We look for the biaxial strain in the (001) plane at which FeSbO2F2 (C2/c) has a strain normal to the plane of -0.9 %, within 0.1 %, using PBEsol in GPAW 26.7.0. Runs are possible only at the following settings: -1.6, -0.8, +0.8 and +1.6 %.

At -1.6 %, the first result is 1.1 %. The value so far is too high. Since a crystal that is stretched in a plane usually gets thinner across it, the next run uses +0.8 %, which gives -0.5 %.

A linear estimate from the last two runs puts the target near +1.40 %. We run at +1.6 %, the closest setting available, and get -0.9 %. This result is close enough to -0.9 %, so we stop here.